The task: find the biaxial strain in the (001) plane at which KCdSb (P4/nmm) has a density of 4.82 g/cm³, give or take 0.01 g/cm³. Calculations with r2SCAN, run in VASP, will answer it. For this question, the allowed settings are -3, -2, -1 and 0 %. A run at any other setting is not possible.

Our first try is at 0 %, and it gives 4.70 g/cm³.

So far the value is too low. Since stretching a crystal usually lowers its density, the next setting should lie on the side this points to, so we try -2 %. It gives 4.82 g/cm³. Since this lies within the tolerance, no further runs are needed.